The aim is to find, among 10 crystals that contain indium, one with a band gap of 0.886 eV to within 0.080 eV. I compute the band gap for one candidate at a time using PBEsol in Quantum ESPRESSO.

Earlier calculations give the mean nearest-neighbour distance for each candidate, as summarised below.

```
candidate             mean nearest-neighbour distance (Å)
InAg3Au (R3m)                                      2.8717
Ga2In2SbAs3 (Cm)                                   2.5472
Al2GaInSb2As2 (Fmm2)                               2.5436
NaInO2 (P6_3/mmc)                                  2.1368
InAsO4 (P3_121)                                    1.7735
Al2In3P5 (Imm2)                                    2.4177
In3SbAsP (Imm2)                                    2.6373
Al3InN4 (Pm)                                       1.9146
YSc2InN4 (C2/m)                                    2.2692
GaInO3 (R32)                                       2.0286
```

In earlier results for crystals that contain indium, candidates with a larger mean nearest-neighbour distance mostly showed a smaller band gap. I choose the next candidate accordingly.

1. The first candidate is Al2GaInSb2As2, for which I obtain 0.243 eV.
2. Too low. A crystal with a smaller mean nearest-neighbour distance comes next, namely YSc2InN4 at 2.2692 Å, which gives 0.879 eV.

I therefore take this crystal as the one I was looking for, since its result meets the target within the tolerance. In total I made two runs.